Searching crystals of three elements for a crystal of given minimum direct gap

Among 13 crystals of three elements, find one with a minimum direct gap of 1.265 eV (tolerance 0.050 eV). Calculations: PBEsol in FLEUR MaX-R8.1, one candidate per run. The structures were relaxed with rev-vdW-DF2 beforehand. Each candidate's mean atomic mass is known in advance:

| candidate | structure | mean atomic mass (u) |
|---|---|---|
| Mo2TeSe3 | P3m1 | 92.74 |
| MgGeO2 | P4/nmm | 32.23 |
| PbIF | P4/nmm | 117.70 |
| Sn2PF | Pmn2_1 | 71.85 |
| Ge3SnSe4 | Pm | 81.56 |
| SnPbO2 | P4mm | 89.48 |
| GeBi2Te4 | R-3m | 143.00 |
| Pb4Se3S | Pmm2 | 137.22 |
| Sn2AsF | Pmn2_1 | 82.83 |
| GeBi2Te4 | R3m | 143.00 |
| Sn4Se3S | Pm | 92.98 |
| GeSiC2 | P-6m2 | 31.18 |
| SrSnO2 | P4mm | 59.58 |

Earlier results for crystals of three elements show that a higher mean atomic mass mostly goes with a smaller minimum direct gap, which guides the choice here. Starting with Sn2PF: 0.891 eV. As the value fell short of the target, GeSiC2, whose mean atomic mass is lower at 31.18 u, was calculated next and gave 1.580 eV. A straight line through the last two results puts the target at a mean atomic mass of about 49.77 u. Closest among those left is SrSnO2 (59.58 u), which gives 1.280 eV. So this one matches 1.265 eV, and the search ends here.